Finding the biaxial strain in the (001) plane that gives BiO2 (C2/c) the wanted mean nearest-neighbour distance

The question is simple to state: what biaxial strain in the (001) plane gives BiO2 (C2/c) a mean nearest-neighbour distance of 2.116 Å, to within 0.001 Å? Calculations with r2SCAN in VASP provide the answer. I can only run the calculation at the following settings: 0, +1, +2 and +3 %.

The first run, at 0 %, gives 2.114 Å. My result is too low at this point. Since stretching a crystal usually moves its atoms apart, the next setting should be +2 %. It gives 2.124 Å. I now know the target lies between the results at 0 % and +2 %. Trying +1 %, between those two, I get 2.120 Å. Between the neighbouring settings 0 % and +1 % the result passes 2.116 Å, but neither of them comes within the tolerance. Of the two, 0 % is closer, giving 2.114 Å. If I draw a straight line between them, it meets the target at roughly +0.3 %.